The task is to find the biaxial strain in the (0001) plane at which Nb4VN5 (P-6m2) has a mean nearest-neighbour distance of 2.2252 Å, to within 0.0020 Å. The calculations use PET-OMat-S in UPET 0.3.1. The choice of settings is limited to -2, -1, 0, +1 and +2 %.

We start at 0 % and obtain 2.2040 Å. So far the result is too low. We know that stretching a crystal usually moves its atoms apart. This points to +2 % as the next setting, which gives 2.2244 Å. The value is close enough to the target, so the search ends after two runs.